We want to find, among 12 crystals that contain gallium, a crystal with a band gap of 0.54 eV, allowing 0.10 eV either way. The band gap is calculated for one candidate after another with LDA in CP2K 2026.2. Earlier calculations give the mean nearest-neighbour distance for every candidate, as shown in the following table.

| candidate | structure | mean nearest-neighbour distance (Å) |
|---|---|---|
| AlGa5N6 | P-6m2 | 1.83 |
| Ga4TeSe2S | R3m | 2.44 |
| GaAs | wurtzite | 2.43 |
| ZnGa2SiAs4 | I-42m | 2.38 |
| AlGa3Sb4 | P-43m | 2.63 |
| Cs2Ga2Br3Cl3 | Fmm2 | 2.71 |
| AlGaIn2Sb4 | Pm | 2.67 |
| ScAl2GaN4 | P-42m | 1.92 |
| MgGa5 | P-6m2 | 2.77 |
| GaP | rock salt | 2.53 |
| Al3Ga4As7 | R3m | 2.43 |
| AlGaB2N4 | P3m1 | 1.64 |

For crystals that contain gallium, earlier results suggest that a larger mean nearest-neighbour distance usually goes with a smaller band gap. This helps us decide which candidate to try. Starting with AlGaB2N4, we get a band gap of 3.57 eV. We are above the target, so we go to AlGa3Sb4, whose mean nearest-neighbour distance of 2.63 Å is larger. This gives 0.41 eV. If the mean nearest-neighbour distance and the result were linked by a straight line, the target would sit at about 2.59 Å. We choose GaP, whose mean nearest-neighbour distance of 2.53 Å is closest, and get 0.00 eV. With GaP, the search moved away from the target despite the rule of thumb. The mean nearest-neighbour distance does not decide everything, and we continue. To bring the value up toward the target, we try ZnGa2SiAs4, with a smaller mean nearest-neighbour distance of 2.38 Å. The result is 0.81 eV. The result is above the target. Following the rule of thumb, we move to a larger mean nearest-neighbour distance and choose Ga4TeSe2S (2.44 Å), which gives 0.55 eV. The search ends with Ga4TeSe2S, at 0.55 eV. That meets the target, and it needed five runs.